Which biaxial strain in the (0001) plane gives In3SbP2 (P3m1) the wanted mean nearest-neighbour distance

This entry records a search over biaxial strain in the (0001) plane for In3SbP2 (P3m1). The target is a mean nearest-neighbour distance of 2.5804 Å, within 0.0010 Å, and each run is a PET-OMAD-S calculation in UPET. The available runs cover -2, -1, 0, +1 and +2 % and nothing in between.

The run at -2 % comes out at 2.5744 Å. At this point the value was too low, and it is known that stretching a crystal usually moves its atoms apart. Following that, I tried 0 %, which gave 2.5870 Å. A straight line through the last two runs reaches the target at about -1.0 %. The nearest setting available is -1 %, which gives 2.5804 Å. This result meets the target within the tolerance, and three runs were enough.